For NbC (rock salt), the biaxial strain in the (001) plane was sought at which the density equals 7.582 g/cm³, within 0.020 g/cm³. The answer was obtained from SevenNet-0 calculations in SevenNet. No runs can be made at settings other than -0.8, 0, +0.8 and +1.6 %.

The first run, at 0 %, gave 7.624 g/cm³. So far the value is too high. The next setting, +0.8 %, was picked on the side indicated by the fact that stretching a crystal usually lowers its density, and it gave 7.533 g/cm³. The target of 7.582 g/cm³ could not be met within the tolerance. It falls between the results for 0 % and +0.8 %, two neighbouring settings, and of these 0 % is closer, with 7.624 g/cm³. Interpolating linearly between the two results places the target at about +0.37 %.